**Which pressure gives PtSn3Se2S6 (Cm) the wanted lattice parameter a**

The task is to find the pressure at which PtSn3Se2S6 (Cm) has a lattice parameter a of 23.15 Å, to within 0.07 Å. The calculations use r2SCAN+D3(BJ) in VASP. The choice of settings is limited to 0, 1, 2 and 3 GPa.

The search begins at 3 GPa, with a result of 22.83 Å.

So far the result is too low. We know that pressure usually shortens the lattice parameters. This points to 2 GPa as the next setting, which gives 23.17 Å. This meets the target of 23.15 Å within the tolerance, and the search stops.